Finding the biaxial strain in the (001) plane that gives HgTe (zinc blende) its target density

Task for HgTe (zinc blende): tune the biaxial strain in the (001) plane until the density hits 7.770 g/cm³, within 0.010 g/cm³. All runs use HSE06 in VASP 6.6.1. The setup allows runs at -4.5, -3, -1.5 and 0 % and at no other settings.

We begin with 0 %, which yields 7.692 g/cm³.

So far the value is too low, and stretching a crystal usually lowers its density. This points to −1.5 % as the next setting. It gives 7.775 g/cm³.

The value is close enough to 7.770 g/cm³, so the search closes after two runs.